The aim is to find, among 9 films with (001) faces, one with an ionisation energy of 5.7 eV, within a tolerance of 0.1 eV. The calculations use PBE in VASP and are done one candidate at a time.

Earlier calculations give the band gap for every candidate, as shown in the following table.

| candidate | crystal structure | film | band gap (eV) |
|---|---|---|---|
| MgO(001) | rock salt | 17.0 Å | 3.6 |
| TiO2(001) | rutile | 7.4 Å | 1.5 |
| MgWO4(001) | P2/c | 7.5 Å | 2.8 |
| ZrO2(001) | P2_1/c | 10.6 Å | 3.9 |
| BaI2(001) | Pnma | 10.8 Å | 4.1 |
| ScAlO3(001) | C2/m | 6.4 Å | 3.9 |
| Sc2AlN3(001) | Immm | 18.5 Å | 0.7 |
| Na3AsS4(001) | P-42_1c | 14.4 Å | 1.7 |
| Ba2SnO4(001) | I4/mmm | 6.7 Å | 2.1 |

We rely on a trend seen in earlier results for films with (001) faces. Those with a larger band gap mostly have a higher ionisation energy.

Starting with MgWO4(001), we obtain 6.9 eV. Since the result exceeds the target, the next choice is Na3AsS4(001), whose band gap of 1.7 eV is smaller. It yields 5.9 eV. Drawing a straight line through the last two results, we expect the target near a band gap of 1.5 eV. TiO2(001), with 1.5 eV, is the nearest remaining candidate and gives 5.7 eV. This crystal meets the target of 5.7 eV, and the search stops after three runs.